For TiPdSi2 (P2_1/m), the share of Si replaced by Sn is sought at which the density of states near the Fermi level comes to 0.431 states/eV per atom within 0.006 states/eV per atom. The runs use PBE in CP2K 2026.2. Calculations are available only at the following settings: 0, 6.25, 12.5 and 25 %.

The run at 6.25 % comes first and gives 0.468 states/eV per atom. This is too high, and one run does not show which way to go. A second run at 25 % gives 0.540 states/eV per atom. The value moved away from the target, so the next setting is 0 %, on the opposite side. It yields 0.428 states/eV per atom. The value falls inside the tolerance around the target, 0.431 states/eV per atom, and the search ends. Interpolation between the runs places exactly 0.431 states/eV per atom at about 0.47 %.